The biaxial strain in the (001) plane required for the mean nearest-neighbour distance of Zr2VRu3Si3 (Amm2) to reach 2.5348 Å, within a tolerance of 0.0009 Å, is located by a series of SevenNet-0 runs in SevenNet. No settings other than -1, 0, +1 and +2 % were available for the calculations.

At +2 %, a value of 2.5420 Å is obtained. The current value was too high. Given that stretching a crystal usually moves its atoms apart, a run at +1 % was carried out, and 2.5373 Å was found.

From a straight line through the two most recent results, the target is expected at about +0.5 %. At 0 %, the nearest available setting, 2.5330 Å is obtained. No setting meets the tolerance. The neighbouring settings 0 % and +1 % give results either side of the target of 2.5348 Å, but neither lies close enough. The nearer is 0 %, with 2.5330 Å, and a straight line between the two results reaches 2.5348 Å at about +0.4 %.